At which biaxial strain in the (100) plane does the volume per atom of PbZrO3 (P4mm) reach 15.248 Å³, within 0.040 Å³? Calculations with rVV10 in VASP 6.6.1 answer this. Only the values 0, +1.2, +2.4 and +3.6 % can be sampled in the calculations.

The first run, at 0 %, gives 15.010 Å³. The value so far is too low. We know that stretching a crystal usually gives it more volume. The next run therefore used +1.2 %. It gave 15.247 Å³. This is within the tolerance of the target. The search ends here.